# Finding the strain along [001] under uniaxial stress that gives Cu3N (ReO3 type) the wanted volume per atom

At which strain along [001] under uniaxial stress does the volume per atom of Cu3N (ReO3 type) reach 14.21 Å³, within 0.01 Å³? I answer this question with rev-vdW-DF2 calculations in CP2K 2026.2. For this question, I am limited to -1, -0.5, 0, +0.5 and +1 %.

At +1 % the calculation gives 14.25 Å³. My result is too high at this point. Since stretching a crystal usually gives it more volume, the next setting should be 0 %. It gives 14.16 Å³. The linear estimate from the last two runs puts the target at about +0.56 %. The nearest setting I can use is +0.5 %, and there I get 14.21 Å³. That is close enough to the target of 14.21 Å³, and I stop after three runs.

For reference, here are all the runs from this section, in the order I carried them out.

| strain (%) | volume per atom (Å³) |
|---|---|
| 1 | 14.25 |
| 0 | 14.16 |
| 0.5 | 14.21 |